# Which of the crystals of space group I-4 has the refractive index we want

The task is to find, among 9 crystals of space group I-4, one with a refractive index of 2.41, give or take 0.01. Candidates are calculated one by one with r2SCAN+D3(BJ) in the unnamed plane-wave code. The band gap of every candidate is known from earlier calculations and is listed here.

| candidate | band gap (eV) |
|---|---|
| BaCaW2S8 | 1.432 |
| Ca2SiGeN4 | 4.391 |
| Ba2SiGeN4 | 2.807 |
| Mg2SiGeN4 | 4.087 |
| ScAlCuAgS4 | 1.796 |
| Sr2SiGeN4 | 4.054 |
| MgZnCd2Se4 | 1.786 |
| CuAg2PS4 | 1.578 |
| HfGe5N8 | 1.999 |

Previous results for crystals of space group I-4 suggest a useful rule: where the band gap is larger, the refractive index is mostly lower. The search makes use of this.

We start with Ca2SiGeN4, which gives 2.22. The result falls short, pointing to a crystal with a smaller band gap. We take Ba2SiGeN4, at 2.807 eV, and obtain 2.38. The last result is too low. Going to a smaller band gap means HfGe5N8, with 1.999 eV, and its result is 2.38. That is too low, so the next candidate should have a smaller band gap: MgZnCd2Se4, with 1.786 eV. It gives 2.40. This crystal is the one the search set out to find.